At which biaxial strain in the (110) plane does the volume per atom of MnFeNi9Pt (P4mm) reach 10.94 Å³, to within 0.02 Å³? Calculations with PBEsol in Quantum ESPRESSO answer the question. The available runs cover -2.4, -1.6, -0.8 and 0 % and nothing in between.

We start at 0 % and obtain 11.05 Å³. The value so far is too high. Since stretching a crystal usually gives it more volume, the next setting to try is −1.6 %, which gives 10.82 Å³. A linear estimate based on the last two runs lands at about −0.77 %, so the next run uses −0.8 %, the nearest available setting. It gives 10.93 Å³. With the target reached within the tolerance, no further runs are needed. In total the search took three runs.

All of the runs discussed above are gathered here in the order they were performed.

| strain (%) | volume per atom (Å³) |
|---|---|
| 0 | 11.05 |
| −1.6 | 10.82 |
| −0.8 | 10.93 |